### Al2GaAs2P (P3m1): adjusting biaxial strain in the (0001) plane to reach a given density

At what biaxial strain in the (0001) plane does the density of Al2GaAs2P (P3m1) reach 3.66 g/cm³, within 0.01 g/cm³? We answer this with PBE calculations in VASP 6.6.1. Calculations can only be run at the following settings: 0, +0.75, +1.5 and +2.25 %.

A first calculation at 0 % yields 3.72 g/cm³. The current value is too high. As stretching a crystal usually lowers its density, +0.75 % is the sensible next step, and it gives 3.68 g/cm³. The result moved towards the target without reaching it. Going further, to +1.5 %, gives 3.63 g/cm³. 3.66 g/cm³ falls between the results for +0.75 % and +1.5 %, two adjacent settings, but neither result is within the tolerance, so no setting qualifies. The best is +0.75 %, with 3.68 g/cm³. A straight line between them meets the target at roughly +1.05 %.